Question: what strain along [0001] under uniaxial stress gives MnCoS2 (R-3m) a transverse strain of -0.48 %, within 0.06 %? The runs below use PBEsol as implemented in VASP. The settings I can compute are limited to -2, -1, +1 and +2 %.

The first run, at -1 %, gives 0.30 %. My current result is too high, and a crystal that is stretched in one direction usually shrinks across it. I therefore chose +2 % and obtained -0.61 %. The results at -1 % and +2 % bracket the target. I try +1 % in between and get -0.31 %. Outcome: no suitable setting. +1 % and +2 % are neighbouring settings whose results enclose -0.48 %, but each misses the tolerance. Best of the two is +2 % (-0.61 %). By linear interpolation the target would be met at about +1.6 %.

Below are the runs described above, listed from first to last.

```
strain (%)  transverse strain (%)
-1                           0.30
2                           -0.61
1                           -0.31
```